# What biaxial strain in the (0001) plane gives ZnCdO2 (P3m1) the strain normal to the plane we want?

The question here is which biaxial strain in the (0001) plane brings the strain normal to the plane of ZnCdO2 (P3m1) to 1.440 %, within 0.100 %. We answer it with PET-OMat-S+D3(BJ) calculations in UPET. The possible settings are -1.5, -0.75, +0.75 and +1.5 %. Runs at other values are not an option.

We start at +0.75 % and get -0.718 %. With the current value too low, we can use a simple physical fact. A crystal that is stretched in a plane usually gets thinner across it. Following this, the search moves to -0.75 % and obtains 0.697 %. On a straight line through the last two points, the target sits at about -1.54 %. The closest setting available is -1.5 %, with a result of 1.396 %. This meets the target of 1.440 % within the tolerance, so no further runs are needed. In all, the search took three runs.